Finding the pressure that gives Cd2TeSe (P3m1) a chosen density

Using LDA in VASP, we look for the pressure at which Cd2TeSe (P3m1) has a density of 6.24 g/cm³, give or take 0.04 g/cm³. The available settings are 0, 2, 4 and 8 GPa. Calculations at any other setting cannot be requested.

At 4 GPa, the first calculation gives 6.35 g/cm³. The current value is too high. Since pressure raises the density, the next setting has to lie on the side that corrects this, which is 0 GPa. It gives 5.94 g/cm³. A linear estimate based on the last two runs points to about 2.9 GPa. At 2 GPa, the closest setting available, we obtain 6.15 g/cm³. The workflow stops here and reports that no setting reaches the target. The target of 6.24 g/cm³ lies between the results of the adjacent settings 2 GPa and 4 GPa, and neither is within the tolerance. Of the two, 2 GPa is closer, giving 6.15 g/cm³. A linear estimate between them suggests about 2.9 GPa.

For reference, all of the runs are collected here in the order they were carried out.

\begin{tabular}{lr}
\hline
pressure (GPa) & density (g/cm³) \\
\hline
4 & 6.35 \\
0 & 5.94 \\
2 & 6.15 \\
\hline
\end{tabular}